Selection of a crystal from crystals of space group P4/nmm that contain fluorine by its elastic constant C11

Among 11 crystals of space group P4/nmm that contain fluorine, a crystal with an elastic constant C11 of 85 GPa, within 2 GPa, is sought. Calculations with PBEsol in VASP 6.6.1 are carried out for one candidate after another. Earlier calculations provide the mean nearest-neighbour distance of every candidate. The values are shown below.

```
candidate  mean nearest-neighbour distance (Å)
CaClF                                     2.54
SrIF                                      2.79
CaIF                                      2.65
CaZnSbF                                   2.54
SrBrF                                     2.73
PbBrF                                     2.75
BaClF                                     2.80
SrHF                                      2.50
BaCuSF                                    2.49
SrClF                                     2.67
BaAgSF                                    2.62
```

For crystals of space group P4/nmm that contain fluorine, earlier results indicate that the elastic constant C11 mostly falls as the mean nearest-neighbour distance rises. Candidates were therefore chosen on this basis. The calculation for the first candidate, BaCuSF, yields 122 GPa. Since the value is too high, a candidate with a larger mean nearest-neighbour distance is chosen. PbBrF (2.75 Å) gives 81 GPa. A straight line through the last two results puts the target at a mean nearest-neighbour distance of about 2.72 Å. Of the remaining candidates, SrBrF comes closest with 2.73 Å, and it gives 84 GPa. The target 85 GPa is thereby met, so this crystal was taken as the one looked for.